Among 10 elemental crystals, I looked for one with a heat capacity at 300 K of 23.9 J/(K·mol of atoms) within 0.1 J/(K·mol of atoms), calculating the heat capacity at 300 K with PBE in Quantum ESPRESSO for one candidate at a time.

The following table gives the previously calculated mean nearest-neighbour distance for each candidate.

```
candidate     mean nearest-neighbour distance (Å)
Al (fcc)                                    2.851
W (bcc)                                     2.757
Si (diamond)                                2.368
Nb (bcc)                                    2.866
Mo (bcc)                                    2.736
Li (fcc)                                    3.060
Cr (bcc)                                    2.466
Ca (fcc)                                    3.907
Pd (fcc)                                    2.792
Ta (bcc)                                    2.873
```

Among elemental crystals, a larger mean nearest-neighbour distance has in earlier calculations mostly gone together with a higher heat capacity at 300 K, and I relied on this to choose the next candidate.

I started the search with Pd, whose heat capacity at 300 K came out as 25.9 J/(K·mol of atoms).

The result lies above the target, which calls for a smaller mean nearest-neighbour distance. I took Si, at 2.368 Å, and its calculation gave 20.1 J/(K·mol of atoms).

Drawing a straight line through the two most recent points, I expect the target at a mean nearest-neighbour distance of roughly 2.646 Å. I therefore calculated Mo, whose mean nearest-neighbour distance of 2.736 Å is the closest left, and obtained 23.9 J/(K·mol of atoms).

This matches the target of 23.9 J/(K·mol of atoms) within the tolerance, so the search ended here after three runs.